We seek the uniaxial strain along x that brings the pressure of Al2CdS4 (I-4) to -0.3 GPa. The tolerance is 0.1 GPa. Calculations use PBEsol in the unnamed plane-wave code. Calculations are available only at +0.75, +1.5, +2.25 and +3 %.

At +3 %, the result is -1.1 GPa. Because stretching a crystal lowers the pressure in it, a result that is too low points to +2.25 %. That setting gives -0.9 GPa. The change was in the right direction but too small. We go further, to +1.5 %, and obtain -0.6 GPa. A straight line through the last two runs reaches the target at about +0.75 %. The nearest available setting is +0.75 %. It gives -0.3 GPa. The result lies within the tolerance. The search ends after four runs.